### A set maximum gap near the Fermi level sought among point defects in crystals that contain cadmium

Aim of this series: pick out, from 14 point defects in crystals that contain cadmium, a crystal with a maximum gap near the Fermi level of 1.61 eV within 0.05 eV, calculating one candidate at a time with PBEsol in GPAW 26.7.0. The table below records the distance to the site's neighbours of the candidates, taken from earlier calculations.

```
candidate   crystal structure                                              defect  mean distance to neighbours (Å)
Zn5Cd3S8                 P3m1                                            4.17% Cl                           2.6265
ZnCd3Se4                 P3m1                          Ga-doped, cell of 32 atoms                           2.5069
CdCu2SiSe4                I-4                          Bi-doped, cell of 32 atoms                           2.8185
Sc2CdS4                spinel                          Cu-doped, cell of 28 atoms                           2.3228
HfCdB2O6                  R-3                          Bi-doped, cell of 40 atoms                           2.4025
AlInCdO4                  R3m                          Cl-doped, cell of 28 atoms                           2.4218
CdS                      Imm2  6.25% As, +0.75% biaxial strain in the (110) plane                           2.5646
CdSe                 wurtzite                          As-doped, cell of 36 atoms                           2.5648
Cd6SeS5                    Cm                          In-doped, cell of 36 atoms                           2.5859
CdGeP2                  I-42d                                            12.5% In                           2.5542
CdH2O2                      –                    N-doped, sheet, cell of 35 atoms                           1.0317
CdZnS2                   P3m1                          Ag-doped, cell of 36 atoms                           2.4519
Cd3SeS2                Cmc2_1                                            5.56% Al                           2.3738
MgZn2CdS4                 R3m                          Al-doped, cell of 32 atoms                           2.3231
```

Earlier results for point defects in crystals that contain cadmium showed that those with a larger distance to the site's neighbours mostly had a smaller maximum gap near the Fermi level. This guided the choice of candidates. Run 1 was on Zn5Cd3S8 with 4.17% Cl. The maximum gap near the Fermi level came to 0.77 eV. Below target, so the search went to Cu-doped Sc2CdS4, whose distance to the site's neighbours of 2.3228 Å is smaller. Result: 0.61 eV. For Cu-doped Sc2CdS4, the result moved away from the target, against the expected trend. The distance to the site's neighbours alone did not settle it. The search was continued. Result too low. Moved to a smaller distance to the site's neighbours with N-doped CdH2O2 (1.0317 Å): 1.64 eV. The value fell within the tolerance, so the search ended with this crystal.